Here 12 single layers are searched for a work function of 5.397 eV, within 0.030 eV, with one candidate at a time calculated by PBEsol in GPAW.

Listed below is the mean nearest-neighbour distance of each candidate, taken from earlier calculations.

| candidate | mean nearest-neighbour distance (Å) |
|---|---|
| Hf3TaSe2S6 | 2.5177 |
| HfTaTeSeS2 | 2.5519 |
| Zr2VWS8 | 2.4239 |
| TaSnSeS3 | 2.4805 |
| ZrWS4 | 2.4448 |
| IrO2 | 2.0028 |
| Ga2PbTe4 | 2.8577 |
| ReSnS4 | 2.4002 |
| CrMoGe2S6 | 2.2986 |
| Ta2GeO2 | 2.0646 |
| Ta2SiS2 | 2.4980 |
| IrRuCl6 | 2.3344 |

The choice is guided by earlier results for single layers: in these, a larger mean nearest-neighbour distance mostly comes with a smaller work function.

The first candidate is IrO2, and its work function comes out as 6.277 eV. Since the result is too high, the next candidate has a larger mean nearest-neighbour distance. This is Ta2SiS2, at 2.4980 Å, and it gives 5.077 eV. On a straight line through the two latest results, the target lies near a mean nearest-neighbour distance of 2.3659 Å. Among the remaining candidates, IrRuCl6 (2.3344 Å) is closest and yields 5.816 eV. By a linear estimate from the last two results, the target corresponds to a mean nearest-neighbour distance of about 2.4272 Å. The closest remaining candidate, Zr2VWS8 at 2.4239 Å, gives 5.537 eV. Linear estimation from the last two results suggests a mean nearest-neighbour distance of about 2.4688 Å. Nearest among those left is TaSnSeS3, with 2.4805 Å, which gives 5.349 eV. Taking a straight line through the last two results, a mean nearest-neighbour distance of about 2.4660 Å should meet the target. This makes ZrWS4, at 2.4448 Å, the next choice, and it gives 5.378 eV. The crystal thus meets the target within the tolerance, and the search ended.